We look for the share of Pd replaced by Pt at which La2Al3Ga3Pd4 (P6/mmm) has a lattice parameter a of 5.455 Å, within 0.002 Å, using PBEsol in GPAW 26.7.0. Only the settings 0, 25, 50, 75 and 100 % are available for runs.

We start at 0 % and obtain 5.446 Å. An extreme setting was used first, and the result was too low. The remaining candidates all lie on one side of it. Next is 25 %, with a result of 5.454 Å. This meets the target of 5.455 Å within the tolerance, so no further runs are needed. In total the search took two runs.